At which strain along [110] under uniaxial stress does Mg2Si (antifluorite) have a mean nearest-neighbour distance of 2.7357 Å? We accept a deviation of 0.0020 Å. The calculations use PBEsol in Quantum ESPRESSO. You can run the calculation at -2.25, -1.5, -0.75 and 0 %, but at no other setting.

The first run is at -0.75 %. It gives 2.7261 Å.
The current value is too low. Because stretching a crystal usually moves its atoms apart, the next setting is 0 %. This run gives 2.7370 Å.
The result is within the tolerance. The search is done.